Starting from 8 crystals of space group P-3m1, candidates were calculated one by one with HSE06@PBE in GPAW to find one with a band gap of 4.2 eV, within 0.1 eV. Relaxed structures were taken from prior PBE calculations. The table below gives the known mean atomic mass of each candidate.

```
candidate	mean atomic mass (u)
Mg2ZnO3	27.00
TlAu3O2	137.88
CsAu3O2	125.97
SrMg2Sb2	75.95
Y2SO2	48.37
SrMg2As2	57.21
BaSr2MgGe2O8	43.58
SrMg2Bi2	110.84
```

Candidates were chosen using a trend seen in earlier results for crystals of space group P-3m1, where a higher mean atomic mass mostly came with a smaller band gap.

1. The search began with SrMg2Bi2, whose band gap came out as 1.0 eV.
2. This was too low, so a crystal with a lower mean atomic mass came next: BaSr2MgGe2O8, with a mean atomic mass of 43.58 u. It gave 5.5 eV.
3. The straight line through the two latest results met the target at a mean atomic mass of about 63.01 u, and SrMg2As2, at 57.21 u, was the nearest candidate left. It gave 2.0 eV.
4. A straight line through the last two results put the target at a mean atomic mass of about 48.64 u. Of the crystals left, Y2SO2 came nearest (48.37 u), and it gave 4.2 eV.

This was the crystal that had been looked for, and the search ended after four runs.